Aim: find the pressure at which LaYAl2O6 (I-42m) has a lattice parameter c of 7.523 Å, within 0.002 Å, using PBEsol in VASP. Settings are limited to 0, 1.5, 3 and 4.5 GPa.

A first run at 0 GPa yields 7.538 Å.

The value so far is too high. Since pressure usually shortens the lattice parameters, the next run uses 1.5 GPa, which gives 7.524 Å.

That is close enough to the target of 7.523 Å, and the search stops after two runs.